### Finding the biaxial strain in the (001) plane that gives MnCoNi6 (P4/mmm) a chosen in-plane stress

Calculations with SevenNet-0 in SevenNet 0.13.0 seek the biaxial strain in the (001) plane at which the in-plane stress of MnCoNi6 (P4/mmm) equals −1.6 GPa, within 0.3 GPa. The possible settings are -1.6, -0.8, +0.8 and +1.6 %. Values between them were not calculated.

The first run is made at +0.8 %. The result is 1.5 GPa. The result so far was too high. Since more stretching needs more tensile stress, the next run used −1.6 %. It gave −3.2 GPa.

A linear estimate from the last two runs puts the target near −0.78 %. The closest setting is −0.8 %, which gives −1.6 GPa. The result lies within the tolerance. No further runs were needed.